For Cd2Hg2Te3S (Pm), we search for the biaxial strain in the (100) plane that brings the volume per atom to 31.802 Å³, allowing a deviation of 0.060 Å³. All runs use Stillinger-Weber in LAMMPS. Only the following settings are available for runs: -2.4, -1.2, 0, +1.2 and +2.4 %.

We begin at 0 % and obtain 31.350 Å³. The value so far is too low. Since stretching a crystal usually gives it more volume, the next setting should be +2.4 %. The run at +2.4 % gives 31.971 Å³. The linear estimate from the last two runs is about +1.7 %. The nearest setting we can use is +1.2 %, and it yields 31.667 Å³. Between +1.2 % and +2.4 %, which are adjacent settings, the result crosses the target of 31.802 Å³. Neither of them is within the tolerance, however. Of the two, +1.2 % comes closest with 31.667 Å³. Drawing a straight line between the two results, we would expect the target at about +1.7 %.